## Crystals that contain carbon screened for a target band gap

The question addressed here is which of 13 crystals that contain carbon reaches a band gap of 1.09 eV, with a tolerance of 0.10 eV. It is answered by calculating the band gap with rVV10 in the unnamed code, candidate by candidate. The following table lists the formation energy of the candidates, taken from previous calculations.

<table>
<tr><th>candidate</th><th>structure</th><th>formation energy (eV/atom)</th></tr>
<tr><td>Te2H3C4NO</td><td>P-1</td><td>−0.010</td></tr>
<tr><td>H8SeC9</td><td>P2_1/c</td><td>−0.069</td></tr>
<tr><td>H5C4SNO4</td><td>P-1</td><td>−0.530</td></tr>
<tr><td>H8C9S</td><td>P2_1/c</td><td>−0.112</td></tr>
<tr><td>CS2</td><td>R-3c</td><td>0.135</td></tr>
<tr><td>H3Se2C4NO</td><td>P-1</td><td>−0.099</td></tr>
<tr><td>AsH5C4SO4</td><td>P-1</td><td>−0.430</td></tr>
<tr><td>Se2C</td><td>R-3c</td><td>0.673</td></tr>
<tr><td>H3C4S2NO</td><td>P-1</td><td>−0.223</td></tr>
<tr><td>CO2</td><td>R-3c</td><td>−1.438</td></tr>
<tr><td>Si3Ge2Sn3C4</td><td>P3m1</td><td>0.473</td></tr>
<tr><td>Te2C</td><td>R-3c</td><td>1.088</td></tr>
<tr><td>PH5C4SO4</td><td>P-1</td><td>−0.452</td></tr>
</table>

For crystals that contain carbon, previous results show a tendency for the band gap to be smaller where the formation energy is higher. This is used to guide the search.

The first candidate is H3Se2C4NO, whose band gap comes out as 0.51 eV. Too low. The search turns to AsH5C4SO4, whose formation energy of −0.430 eV/atom is lower, and finds 2.58 eV. A linear estimate from the two most recent results places the target near a formation energy of −0.192 eV/atom. The closest remaining candidate is H3C4S2NO (−0.223 eV/atom), which yields 1.03 eV. This lies within the tolerance around the target of 1.09 eV, so this crystal is the one sought. The search required three runs.